### The formation energy of In2CoAu (Cmmm) as a function of share of Co replaced by Cu

To establish the share of Co replaced by Cu that gives In2CoAu (Cmmm) a formation energy of -0.053 eV/atom, within 0.002 eV/atom, a series of PBE calculations is run in VASP. Calculations are available only at 0, 33.3, 66.7 and 100 %.

Initially, a run is made at 33.3 %. It returns -0.027 eV/atom. Since the result exceeds the target and the direction of the dependence is not yet known, a further run follows at 66.7 %. The result there is -0.053 eV/atom. The result meets the target of -0.053 eV/atom within the tolerance, so the search stops after two runs.